### Adjusting the Debye temperature of Si3Ge (R3m) by varying the share of Ge replaced by Sn

Which share of Ge replaced by Sn brings the Debye temperature of Si3Ge (R3m) to 523.6 K, within 6.0 K, was established by successive PBEsol calculations with the unnamed plane-wave code. Only the settings 0, 33.3, 66.7 and 100 % can be examined, as the runs are restricted to these values.

The first calculation, at 66.7 %, gives 447.4 K. The result lies below the target. To find out which way to go, a further run at 0 % was performed, which gives 521.1 K. That result falls within the tolerance, which brought the search to an end.